### Searching crystals that contain arsenic for a given volume per atom

Which of 13 crystals that contain arsenic has a volume per atom of 18.78 Å³, within 0.50 Å³? To answer this, the candidates are calculated one at a time with rSCAN in VASP 6.6.1.

The table below lists the mean atomic mass of each candidate. These values are already known.

```
candidate,structure,mean atomic mass (u)
YAs,rock salt,82
WMoSbAsP2,Cm,90
Y2AsPO8,I-4m2,34
Al3B2As3P2,R3m,39
Al3SbAs2,P3m1,59
Al2InAs2N,I-4m2,55
InAs,wurtzite,95
Ba2AsCl,R-3m,96
CaPd2As2,I4/mmm,81
AlGaInAs3,P3m1,73
GaAlAs2,P-4m2,62
Li2PbAsN,P4/mmm,62
BiAs,R3m,142
```

Earlier work on crystals that contain arsenic gives a rule. A higher mean atomic mass mostly means a larger volume per atom. The search follows this rule.

The first candidate is GaAlAs2. Its volume per atom comes out as 22.84 Å³. This lies above the target. A crystal with a lower mean atomic mass is tried next: Al3B2As3P2, at 39 u. The result is 18.21 Å³. The result is too low. The next candidate is Al2InAs2N, with a higher mean atomic mass of 55 u. It gives 19.05 Å³. This crystal is the one sought. The search took three runs.